### Screening crystals that contain aluminium for a given maximum zone-centre phonon frequency without LO shift

The aim is to find, among 10 crystals that contain aluminium, one with a maximum zone-centre phonon frequency without LO shift of 488 cm⁻¹, within 20 cm⁻¹. Candidates are calculated one after the other with SevenNet-0 in SevenNet. Previous calculations provide the following volume per atom for the candidates.

| candidate | structure | volume per atom (Å³) |
|---|---|---|
| Zr4AlGaC2 | P-6m2 | 17.50 |
| Al2In4Sb5P | P3m1 | 32.44 |
| AlGaCu2O4 | Imm2 | 10.80 |
| Lu2YAlO6 | R-3 | 12.65 |
| LuTiAl2O6 | P4/mmm | 9.62 |
| RbAlO2 | Pna2_1 | 16.16 |
| YAl2Si2 | P-3m1 | 20.21 |
| Al2SnPbO6 | R32 | 10.95 |
| AlCuAgRh | F-43m | 14.52 |
| YAlO3 | R32 | 11.70 |

For crystals that contain aluminium, earlier results link a larger volume per atom to a lower maximum zone-centre phonon frequency without LO shift in most cases. Candidates are chosen with this in mind.

1. The calculation for YAl2Si2 comes first and yields 341 cm⁻¹.
2. Too low. A crystal with a smaller volume per atom is chosen, RbAlO2 (16.16 Å³), and gives 889 cm⁻¹.
3. A straight line through the last two results puts the target at a volume per atom of about 19.12 Å³. Of the remaining candidates, Zr4AlGaC2 comes nearest (17.50 Å³) and gives 499 cm⁻¹.

This crystal is the one sought, and the search stops after three runs.